Using r2SCAN+rVV10 in the unnamed plane-wave code, we determine the thickness of a film with (110) faces at which BP (zinc blende) attains an ionisation energy of 5.77 eV, to within 0.01 eV. We compute this quantity only at 6.4, 11.3, 16.1 and 20.9 Å.

The search begins at 6.4 Å, which yields 5.99 eV. Because the first run sits at an extreme setting and its value exceeds the target, every remaining candidate lies on one side. The next run uses 11.3 Å and yields 5.77 eV. With this value inside the tolerance around the target of 5.77 eV, the search concludes.